The question here is which of 8 films that contain gallium has a minimum direct gap of 1.3 eV, within 0.1 eV, with the minimum direct gap calculated for one candidate at a time at the HSE06 level in VASP.

Earlier calculations provide the mean nearest-neighbour distance for every candidate, as summarised below.

| candidate | crystal structure | film | mean nearest-neighbour distance (Å) |
|---|---|---|---|
| GaBN2(11-20) | P3m1 | 8.6 Å | 1.60 |
| AlGa2As2P(010) | Imm2 | 5.9 Å | 2.39 |
| GaSiO3(10-11) | P-31m | 10.1 Å | 1.76 |
| ScGaN2(10-10) | R-3m | 3.6 Å | 1.96 |
| Al3Ga3Sb2As3P(010) | Cm | 6.1 Å | 2.45 |
| Ga2In3P5(100) | I-4m2 | 6.0 Å | 2.45 |
| Al4GaAsP4(010) | Cm | 5.8 Å | 2.35 |
| Ga4CdSb4S(11-20) | R3m | 6.4 Å | 2.56 |

Among films that contain gallium, earlier results indicate that a larger mean nearest-neighbour distance mostly goes together with a smaller minimum direct gap, which served as a guide in selecting the next candidate. The search starts with GaBN2(11-20), for which the calculation gives 3.3 eV. Because the last value is too high, ScGaN2(10-10) is chosen next for its larger mean nearest-neighbour distance of 1.96 Å, yielding 2.3 eV. The linear estimate points to a mean nearest-neighbour distance of about 2.32 Å, and among the crystals still available Al4GaAsP4(010), at 2.35 Å, lies closest. It gives 1.3 eV. This value matches the target of 1.3 eV within the tolerance, so this crystal is the one sought.